The search covers 12 crystals that contain calcium and seeks an effective electron mass of 0.15 mₑ, within 0.03 mₑ, using PBEsol in Quantum ESPRESSO for one candidate after another.

The following table gives the band gap of each candidate from earlier calculations.

| candidate | band gap (eV) |
|---|---|
| CaZnCd2O4 (P3m1) | 0.4 |
| Ca3PCl3 (Pm-3m) | 1.7 |
| CaWO4 (I4_1/amd) | 4.4 |
| CaTiO3 (P4mm) | 2.2 |
| CaSO4 (F-43m) | 5.2 |
| Ca3Ti2SnO9 (Cmmm) | 2.5 |
| KCaZrTaO6 (F-43m) | 2.7 |
| CaO (rock salt) | 3.6 |
| CaBr2 (Pnnm) | 4.5 |
| SrCaO4 (I422) | 2.6 |
| NaCaHfNbO6 (F-43m) | 2.5 |
| Rb2CaHfSe4 (C2/m) | 0.9 |

The search relies on a trend from earlier results for crystals that contain calcium: where the band gap is larger, the effective electron mass is mostly larger as well.

1. CaBr2 comes first and gives 0.78 mₑ.
2. The value is too high, so Ca3PCl3, with a smaller band gap of 1.7 eV, comes next and gives 0.42 mₑ.
3. Too high. A candidate with a smaller band gap follows, namely CaZnCd2O4 at 0.4 eV, and yields 0.13 mₑ.

With this match, the search concludes after three runs.